A transverse strain of 0.105 %, within 0.020 %, is targeted for Na4LiBr5 (I4/mmm) by varying the strain along [001] under uniaxial stress. All runs were made in Quantum ESPRESSO 7.5 with PBE. The available settings are limited to -1, -0.5, +0.5 and +1 %.

Starting at +1 %, the result is -0.217 %. The value so far is too low. Since a crystal that is stretched in one direction usually shrinks across it, the next run uses -0.5 %, which gives 0.113 %.

With this, the tolerance is satisfied and the search was stopped. An interpolation between the calculated points places exactly 0.105 % at roughly -0.464 %.